**Tuning the mean nearest-neighbour distance of AlIr (CsCl type) by pressure**

This search finds the pressure for which AlIr (CsCl type) reaches a mean nearest-neighbour distance of 2.5685 Å, with a tolerance of 0.0010 Å. Runs use PBEsol in the unnamed code. Only the following settings are available for runs: 0, 2, 4, 6 and 8 GPa.

The search begins at 0 GPa, with a result of 2.5889 Å.

Pressure usually brings the atoms closer together. As the value is too high, 4 GPa is the next setting to try. It gives 2.5754 Å.

A linear estimate from the last two runs puts the target at about 6.0 GPa. The run at 6 GPa, the closest setting, gives 2.5690 Å.

With this result inside the tolerance, the search ends. It took three runs.